### Screening crystals that contain aluminium by Young's modulus

This report follows a search among 12 crystals that contain aluminium. The target is a Young's modulus of 316.3 GPa within 8.0 GPa, and we calculate each candidate with r2SCAN in the unnamed plane-wave code. The following table collects the volume per atom of the candidates from earlier calculations.

\begin{tabular}{lrr}
\hline
candidate & structure & volume per atom (Å³) \\
\hline
Ti2AlRu & P4/mmm & 15.13 \\
Al5W & P6\_322 & 15.10 \\
TiAl2O5 & Cmcm & 10.15 \\
Al4NiRu3 & Im-3m & 12.90 \\
AlRu2Si & P4/mmm & 12.71 \\
Al2AsP & F-43m & 21.69 \\
Al2CoRu & Heusler & 12.33 \\
Al2AsP & Ima2 & 21.68 \\
AlGaCu2O4 & R-3m & 10.39 \\
Al3Cu & P4/mmm & 14.61 \\
Al3NiPtIr & P4mm & 13.20 \\
TiAlIr & I4mm & 14.86 \\
\hline
\end{tabular}

The choice follows a trend from earlier results for crystals that contain aluminium: where the volume per atom is larger, the Young's modulus is mostly lower.

The search begins with AlRu2Si. Its Young's modulus is 344.2 GPa. Too high. We therefore turn to TiAlIr, whose volume per atom is larger at 14.86 Å³, and obtain 220.4 GPa. A linear estimate from the last two results suggests a volume per atom of roughly 13.19 Å³. The closest remaining candidate is Al3NiPtIr, with 13.20 Å³, whose calculation yielded 211.7 GPa. This time the rule of thumb fails: Al3NiPtIr moves the result away from the target. We keep in mind that volume per atom is not all that counts and go on. To bring the value up, we take Al4NiRu3, a crystal with a smaller volume per atom of 12.90 Å³. The result is 309.9 GPa. This is the crystal in question, and the search ends after four runs.